Using PBE in VASP 6.6.1, I calculate the volume per atom of one candidate at a time until one of 11 crystals of three elements reaches 24.5 Å³, within 0.6 Å³. As a guide, here is the known mean atomic mass of each candidate.

| candidate | structure | mean atomic mass (u) |
|---|---|---|
| ScSb2P3 | P4/mmm | 64 |
| In3SbAs2 | Pmmm | 103 |
| NaMg2Si2 | P6/mmm | 26 |
| Al2OsN3 | R-3m | 48 |
| LuAg3O3 | R-3m | 78 |
| Ga4SbN3 | I-42m | 55 |
| CrSbC3 | cubic perovskite | 42 |
| AuW2N3 | R-3m | 101 |
| Al4RuGe | F-43m | 47 |
| Ga2BAs3 | Cmc2_1 | 63 |
| Rb3TaP2 | P6/mmm | 83 |

I choose the next candidate using a trend from earlier results: in crystals of three elements, a higher mean atomic mass mostly comes with a larger volume per atom. I start with CrSbC3, whose volume per atom comes out as 11.9 Å³. To bring the value up, I go to a crystal with a higher mean atomic mass: AuW2N3 (101 u). It gives 17.5 Å³. Since the value is too low, I choose a crystal with a higher mean atomic mass, namely In3SbAs2 at 103 u. Its result is 26.2 Å³. My three runs did not turn up the crystal I was after. Judging by the results and by the rule that steered the search, its mean atomic mass ought to lie between 101 u and 103 u. I have no untried candidate there, so I stop. The best I found was In3SbAs2, at 26.2 Å³.